**Lattice parameter c of VB2 (P6/mmm) as a function of pressure**

This search determines the pressure that gives VB2 (P6/mmm) a lattice parameter c of 2.9453 Å within 0.0030 Å. Each run is a PBEsol calculation in Quantum ESPRESSO 7.5. No runs can be made at settings other than 0, 5, 10 and 15 GPa.

The first run, at 0 GPa, gives 2.9867 Å. The last result is too high. Given that pressure usually shortens the lattice parameters, the search moves to 5 GPa. This setting yields 2.9661 Å. A linear estimate based on the last two runs gives roughly 10.0 GPa. The next run uses 10 GPa, nearest to that, and yields 2.9470 Å. With this result the target of 2.9453 Å is met within the tolerance, after three runs in total.

All runs are summarised below in order of execution.

| pressure (GPa) | c (Å) |
|---|---|
| 0 | 2.9867 |
| 5 | 2.9661 |
| 10 | 2.9470 |